## Finding the biaxial strain in the (001) plane that gives Al2Ga3InN6 (P-4m2) the wanted mean nearest-neighbour distance

Goal: the biaxial strain in the (001) plane that brings the mean nearest-neighbour distance of Al2Ga3InN6 (P-4m2) to 1.9783 Å, within 0.0010 Å. Each run is a calculation with PBE in VASP. For reference, the settings that can be run are -1.5, 0, +1.5 and +3 %. Values in between cannot be computed directly.

I start at 0 %, which gives 1.9599 Å.

So far the result is too low. It is known that stretching a crystal usually moves its atoms apart. That points to +1.5 % as the next setting, and it gives 1.9693 Å.

The straight line through the two latest points crosses the target at roughly +2.9 %. At +3 %, the nearest setting, the value is 1.9785 Å.

This meets the target of 1.9783 Å within the tolerance, which ends the search.

Below is the full list of these runs, in the order in which they were run.

| strain (%) | mean nearest-neighbour distance (Å) |
|---|---|
| 0 | 1.9599 |
| 1.5 | 1.9693 |
| 3 | 1.9785 |